Finding the biaxial strain in the (11-20) plane that gives AlBP2 (P3m1) a chosen strain normal to the plane

For AlBP2 (P3m1), the question is which biaxial strain in the (11-20) plane brings the strain normal to the plane to -0.22 % within 0.05 %. Calculations with PBEsol in VASP were used to find out. For this part of the report, the only settings that could be modelled were -1, -0.5, +0.5 and +1 %.

Starting at -1 % gives a value of 0.51 %. It is known that a crystal that is stretched in a plane usually gets thinner across it. As the result up to this point was too high, this pointed towards -0.5 %, which gave 0.25 %. A linear estimate from the last two runs puts the target at roughly +0.40 %, so the next run was at +0.5 %, the closest setting available. It gives -0.23 %. The result is within the tolerance of the target, so the search finished after three runs.

For reference, every run is summarised in the following table in the order it was performed.

\begin{tabular}{lr}
\hline
strain (\%) & normal strain (\%) \\
\hline
-1 & 0.51 \\
-0.5 & 0.25 \\
0.5 & -0.23 \\
\hline
\end{tabular}